# Choice of the share of O replaced by N for a wanted maximum atomic spin moment in BaYFeCuO5 (P4mm)

The maximum atomic spin moment of BaYFeCuO5 (P4mm) is to be brought to 3.14 μB, within 0.02 μB. The required share of O replaced by N is found by runs with PBEsol, done in Quantum ESPRESSO. Runs are possible only at 0, 5, 10 and 20 %.

At 10 %, a first value of 3.02 μB is obtained. Too low a value is obtained. One run does not show the direction. A second run is therefore made at 0 %, with 3.18 μB. One result at 0 % and one at 10 % enclose the target. So the next run is made at 5 %, giving 3.13 μB. This lies within the tolerance of the target. The search is finished after three runs.